The question here is at which share of Ag replaced by Ni the density of In2Ag (I4/mcm) reaches 7.99 g/cm³, within 0.02 g/cm³, and we answer it with PBE calculations in the unnamed code. Because runs can only be done at 0, 25, 50, 75 and 100 %, the question has to be settled at one of these settings.

At 75 %, the first calculation yields 8.28 g/cm³.
That is above the target. To see which way the value moves, we also ran at 50 % and obtained 8.20 g/cm³.
The last step went the right way but not far enough, so the next run goes further, to 25 %. It gives 8.10 g/cm³.
Since the last run approached the target without reaching it, we move on to 0 % and obtain 8.00 g/cm³.
This meets the tolerance, and the search is finished.

Taken together, the calculations above make up the following sequence of runs.

```
share replaced (%)  density (g/cm³)
75                             8.28
50                             8.20
25                             8.10
0                              8.00
```